### Finding the biaxial strain in the (001) plane that gives CsGeI2Br (Pmmm) the wanted effective hole mass

The aim is to locate the biaxial strain in the (001) plane for which CsGeI2Br (Pmmm) has an effective hole mass of 0.378 mₑ, accurate to 0.004 mₑ, and VASP calculations at the r2SCAN level serve this purpose. Only the settings -1, 0, +1 and +2 % are accessible to the calculations, which restricts the comparison to these points.

A calculation at 0 % provides the starting value of 0.325 mₑ.

The first value undershoots, and to learn which way to proceed a run at +2 % is added, which gives 0.381 mₑ. Since this meets the target of 0.378 mₑ within the tolerance, the search ended here, having required two runs in all.